### Target electronic permittivity of Rb2BrF (P4/mbm) via control of pressure

The question is at which pressure the electronic permittivity of Rb2BrF (P4/mbm) equals 2.713, to within 0.030. It is answered by PBE calculations carried out in the unnamed plane-wave code. Runs are available only at the following settings: 0, 2, 4 and 8 GPa.

First run: setting 0 GPa, result 2.398. The initial run, at the outermost available setting, gave a value that is too low. One side of the range is left. 4 GPa is tried next and yields 2.642. Moving further in the same direction, to 8 GPa, gives 2.800. Result of the search: no suitable setting. The target value 2.713 lies between the results for the neighbouring settings 4 GPa and 8 GPa. Of these, 4 GPa is closer, at 2.642. Interpolating linearly between them places the target near 5.8 GPa.